### Reaching a wanted minimum direct gap in Si2N2O (Cmc2_1) by adjusting the biaxial strain in the (001) plane

Our aim is to find the biaxial strain in the (001) plane at which Si2N2O (Cmc2_1) has a minimum direct gap of 5.109 eV, within 0.040 eV. To this end we carry out a series of r2SCAN calculations in Quantum ESPRESSO. The crystal structures used here had been relaxed beforehand with PBEsol. The only settings at which we can run the calculation are -2.4, -1.2, 0, +1.2 and +2.4 %.

The first run, at 0 %, gives 5.445 eV.

We are above the target and need a second point to see which way to go. At +1.2 % the calculation gives 5.266 eV.

If we draw a straight line through the last two results, it meets the target at roughly +2.3 %. We therefore run at +2.4 %, the closest setting available, and obtain 5.090 eV.

This meets the target of 5.109 eV within the tolerance, which brings the search to an end.

To summarise the procedure, the table lists every run described so far, in the sequence in which it was performed.

| strain (%) | minimum direct gap (eV) |
|---|---|
| 0 | 5.445 |
| 1.2 | 5.266 |
| 2.4 | 5.090 |